# Which biaxial strain in the (0001) plane yields the wanted minimum direct gap for LuTlPI (R3m)

Runs with TASK in GPAW search for the biaxial strain in the (0001) plane that brings the minimum direct gap of LuTlPI (R3m) to 3.40 eV, within 0.01 eV. Geometries were taken from PBE+D3(BJ) relaxations done before these calculations. Runs are possible only at -3.6, -2.4, -1.2 and 0 %.

Starting at 0 % yields 3.32 eV. Already at an end of the range, the first run gave a value that is too low. That leaves settings on one side only. Next is −2.4 %, which gives 3.37 eV. A straight line through the last two runs reaches the target near −3.8 %. The nearest available setting is −3.6 %, which gives 3.40 eV. This lies within the tolerance. Done in three runs.